Finding the biaxial strain in the (10-10) plane that gives MgZn5O6 (P3m1) a chosen volume per atom

The task is to find the biaxial strain in the (10-10) plane at which the volume per atom of MgZn5O6 (P3m1) reaches 12.28 Å³, within 0.01 Å³. We answer this with MACE-MPA-0+D3(BJ) calculations in MACE 0.3.16. Only the settings -0.8, 0, +0.8 and +1.6 % can be used for runs.

The search begins with a run at 0 %, which gives 12.11 Å³. So far the result is too low, and stretching a crystal usually gives it more volume. The search therefore moves to +0.8 %, on the side that corrects this, and obtains 12.19 Å³. Drawing a straight line through the last two results, we expect the target near +1.70 %. We run the closest available setting, +1.6 %, and get 12.28 Å³. With that, the target is reached within the tolerance and the workflow stops.